Here we search for the thickness of a film with (100) faces that brings the band gap of WO3 (P4/ncc) to 1.736 eV, to within 0.080 eV. Each trial is a calculation with r2SCAN in VASP. Before these calculations, the crystal structures had already been relaxed with a different method, PBEsol. Only 5.3, 7.9, 10.5 and 13.2 Å are available as settings for the runs, and any answer must be chosen from among them.

Our first calculation, at 5.3 Å, yields 2.892 eV. Since the first run sat at the edge of the available settings and its value was too high, all remaining candidates lie on one side. Of these, 7.9 Å comes next, and it gives 1.997 eV. We moved the right way, but the target has not been reached yet. The next run, further on at 10.5 Å, gives 1.753 eV. This is close enough to 1.736 eV to count as a match, so no further runs are needed. In total we made three runs.